**Band gap of Ga2InP3 (Imm2) as a function of biaxial strain in the (001) plane**

We seek the biaxial strain in the (001) plane that brings the band gap of Ga2InP3 (Imm2) to 1.105 eV, within 0.010 eV, using PBEsol calculations in CP2K 2026.2. Given: calculations can be carried out at -2, -1, 0, +1 and +2 % and at no intermediate or further setting.

The first run is at 0 % and gives 1.074 eV.

The result falls short of the target. To find the direction, a second run is made at +1 %, giving 1.031 eV.

The linear estimate is about -0.7 %, and the nearest setting available is -1 %. It gives 1.106 eV.

The result lies within the tolerance around the target 1.105 eV. The search stops after three runs.